This record addresses the following question: which of 15 crystals of space group Cm has a volume per atom of 29.524 Å³, within 0.700 Å³? The volume per atom is calculated for one candidate at a time with PET-OMat-S in UPET 0.3.1.

Listed below is the mean atomic mass of each candidate, which is known beforehand.

```
candidate      mean atomic mass (u)
Si6Ge2SnC3                    39.04
Y3Al5N8                       32.11
Sc2Al2GaInN6                  34.37
Mg2Cd3TeSe4                   82.93
VZn2AsO7                      33.51
TaNbP4                        66.29
ZnBe2CdTe2Se2                 76.12
Si2GeSnC2                     45.26
Ga3As2P                       65.00
AlIn3N4                       53.43
Al2InB3Sb6                    77.65
ZnBe2CdTe3Se                  82.20
Sc2FeSbO6                     36.35
SiSn11                       111.16
TiTaSiGe                      82.38
```

Earlier results for crystals of space group Cm show that those with a higher mean atomic mass mostly have a larger volume per atom. This guides the choice of the next candidate.

The first candidate is Y3Al5N8, with a volume per atom of 13.253 Å³. This result is too low. A crystal with a higher mean atomic mass is therefore next. This is TiTaSiGe, with a mean atomic mass of 82.38 u. It gives 16.148 Å³. Since the result is below target, SiSn11 is chosen for its higher mean atomic mass of 111.16 u. It gives 35.299 Å³. As the result exceeds the target, the next candidate should have a lower mean atomic mass. Mg2Cd3TeSe4, with 82.93 u, yields 29.964 Å³. The result is close enough to 29.524 Å³, so this is the crystal that was looked for. The search took four runs.